The goal is a volume per atom of 14.370 Å³ for W3Si4Ge2 (Cm), with a tolerance of 0.020 Å³. We vary the biaxial strain in the (001) plane and calculate each case with PET-OMat-S in UPET 0.3.1. Not every setting can be computed. The runs are limited to 0, +0.75, +1.5 and +2.25 %.

Our first run is at +1.5 %. It yields 14.525 Å³. Here the result is too high. Since stretching a crystal usually gives it more volume, we can tell where to look rather than guess. The next run uses 0 %, and it yields 14.235 Å³.

Drawing a straight line through the last two results, we expect the target near +0.70 %. We run at +0.75 %, the closest setting available, and obtain 14.379 Å³. The result lies within the tolerance, so no further runs are needed.